The aim here is to find, among 9 crystals that contain nitrogen, one with a minimum direct gap of 3.67 eV to within 0.10 eV. Each candidate is calculated in turn using PBE+D4 in CP2K. The geometries were taken from an earlier relaxation carried out with PBE+D3(BJ). Below we list the mean atomic mass, which is already available for all candidates.

| candidate | structure | mean atomic mass (u) |
|---|---|---|
| AlB3N4 | Imm2 | 14.4 |
| AlBN2 | Amm2 | 16.5 |
| AlB5N6 | R32 | 13.8 |
| BNO2 | Pmm2 | 14.2 |
| GaAlN2 | Amm2 | 31.2 |
| Al2PN | P-6m2 | 24.7 |
| AlB5N6 | P-6m2 | 13.8 |
| B4PN3 | Pmm2 | 14.5 |
| InSbPN | P3m1 | 70.4 |

Among crystals that contain nitrogen, earlier results indicate that the mean atomic mass and the minimum direct gap tend to move in opposite directions. This is used to guide the choice.

First up is BNO2, which gives 0.33 eV. Since the result is below the target, the next candidate should have a lower mean atomic mass. We pick AlB5N6 (R32) (13.8 u), which gives 3.73 eV. So this crystal is the one sought, found in two runs.